Biaxial strain in the (0001) plane as a control parameter for the volume per atom of WC (P6_3mc)

This section describes a search for the biaxial strain in the (0001) plane that brings the volume per atom of WC (P6_3mc) to 11.61 Å³, with a tolerance of 0.03 Å³. All runs use LDA in GPAW. Runs are possible at the following settings only: 0, +1.2, +2.4 and +3.6 %.

The initial setting is 0 %, for which the calculation gives 11.55 Å³. Because stretching a crystal usually gives it more volume and the current value is too low, +1.2 % is chosen for the next run. It yields 11.72 Å³. A setting within the tolerance is not found. The results for the adjacent settings 0 % and +1.2 % lie on either side of the target of 11.61 Å³, each outside the tolerance. Of the two, 0 % is closer, at 11.55 Å³. The target is estimated to be reached at about +0.4 % by a straight line between them.